The biaxial strain in the (001) plane required for a target mean nearest-neighbour distance in Co3NiSi8 (Cmmm)

To locate the biaxial strain in the (001) plane that brings the mean nearest-neighbour distance of Co3NiSi8 (Cmmm) to 2.299 Å (tolerance 0.002 Å), we carried out a series of PET-MAD-S 1.6 calculations with UPET. Calculations are available only at the following settings: -1.6, -0.8, 0, +0.8 and +1.6 %.

An initial calculation at 0 % yields 2.289 Å. Because stretching a crystal usually moves its atoms apart, a value that is too low indicates on which side the target lies. The next run was therefore made at +0.8 % and yielded 2.299 Å. With the target of 2.299 Å reproduced within the tolerance, the search is complete.